### Screening crystals that contain magnesium for a target shear modulus

Target: a shear modulus of 8.5 GPa, within 1.0 GPa, among 10 crystals that contain magnesium. Each candidate is calculated with MACE-MPA-0 in MACE 0.3.16, one after the other. Earlier calculations give the formation energy of each candidate, listed below.

| candidate | formation energy (eV/atom) |
|---|---|
| SrMgTe2 (R-3m) | -1.266 |
| MgCu4S5 (R3m) | -0.386 |
| Sr4LiMg (I422) | -0.006 |
| MgCu2SiSe4 (P-3m1) | -0.250 |
| MgGePN (P3m1) | -0.456 |
| Mg2Pb3SeS4 (R3m) | -0.828 |
| MgCu2SiS4 (P-3m1) | -0.381 |
| Mg5Cd2Hg3TeSeS8 (Pm) | -0.813 |
| MgTl2N2 (R-3m) | 0.260 |
| MgSc2HfO6 (R3) | -3.500 |

The choice of candidate follows a trend from earlier results for crystals that contain magnesium: where the formation energy is higher, the shear modulus is mostly lower. Calculation of MgCu2SiS4 comes first and gives 11.5 GPa. With the value too high, MgCu2SiSe4 follows, with a higher formation energy of -0.250 eV/atom. It yields 12.4 GPa. The rule of thumb fails for MgCu2SiSe4, whose result is further from the target. Other factors besides formation energy play a part, and the search continues. With the value too high, Sr4LiMg follows, with a higher formation energy of -0.006 eV/atom. It yields 8.5 GPa. This crystal meets the target of 8.5 GPa, found after three runs.